At which share of Se replaced by S does the transverse speed of sound of Ga2TeSe2 (I4_1md) reach 1.947 km/s, within 0.020 km/s? We answer this with r2SCAN calculations in VASP 6.6.1. Only the settings 0, 25, 50, 75 and 100 % are available, so the search is limited to these values.

First setting: 50 %. Result: 2.144 km/s. Since the value is too high and one run cannot tell the direction, we also run at 100 %. The result is 2.315 km/s. The last step went the wrong way, so the next run is on the other side, at 25 %. It gives 2.039 km/s. Right direction, but still short. Going on to 0 % gives 1.947 km/s. The value lies within the tolerance of the target, so no further runs are needed.